At which biaxial strain in the (001) plane does the density of ZrHf2RuN4 (Pmmm) come to 11.25 g/cm³, within 0.02 g/cm³? This is answered by PBE calculations carried out in VASP. Calculations can be carried out only at -1.6, -0.8, 0, +0.8 and +1.6 %.

The calculation at +0.8 % yields 10.92 g/cm³. It is known that stretching a crystal usually lowers its density. With the current value too low, -0.8 % was therefore chosen next, and 11.13 g/cm³ was obtained. From a straight line through the last two results, the target is expected at about -1.71 %. The run at -1.6 %, the nearest possible, gives 11.24 g/cm³. The target of 11.25 g/cm³ is thus met within the tolerance, and the search is concluded after three runs.